Calculations with PBE+D3(BJ), performed in VASP 6.6.1, are used to determine the share of In replaced by Ga at which InSe (R3m) attains a mean nearest-neighbour distance of 2.5024 Å, to within 0.0030 Å. The set of settings at which calculations were possible is limited to 0, 25, 50, 75 and 100 %.

The first calculation, at 0 %, gives 2.6619 Å. A value that is too high at an extreme setting leaves only one direction open. Accordingly, 25 % was examined next, and it gave 2.5869 Å.

On a linear estimate from the last two points, the target should be reached at roughly 53 %. At 50 %, the nearest setting available, the calculation gives 2.5092 Å. The last step moved the value in the right direction but not far enough, so the next calculation goes further, to 75 %. It gives 2.4920 Å. Between the adjacent settings 50 % and 75 % the result passes the target of 2.5024 Å, but neither lies within the tolerance. The nearest result is that of 50 %, namely 2.5092 Å. By linear interpolation, the target would be reached at about 60 %.